Calculations with PBE in Quantum ESPRESSO 7.5 were used to find the thickness of a film with (11-20) faces that brings the mean nearest-neighbour distance of TaNbC2 (P-6m2) to 2.142 Å within 0.003 Å. Calculations are available only at 4.6, 6.1, 7.6 and 9.2 Å.

Starting at 4.6 Å, the calculation gives 2.108 Å.

An end setting was used first and its value is too low. Only one side is left to search, and 7.6 Å comes next, with 2.143 Å. The deviation from the target of 2.142 Å is within the tolerance, and the search ends after two runs.